# CuSn (NiAs type): adjusting biaxial strain in the (0001) plane to reach a set volume per atom

Task: find the biaxial strain in the (0001) plane at which the volume per atom of CuSn (NiAs type) reaches 18.04 Å³, within 0.06 Å³. Calculations with PBEsol in VASP answer this. At -2.4, -1.2, 0, +1.2 and +2.4 % a run is possible, and at no other setting.

The first run, at 0 %, gives 18.33 Å³. Current value: too high. It is known that stretching a crystal usually gives it more volume. Accordingly, −1.2 % comes next and gives 18.02 Å³. With 18.02 Å³, the run at −1.2 % meets the target. This took two runs in all. Interpolation between the runs puts exactly 18.04 Å³ at roughly −1.12 %.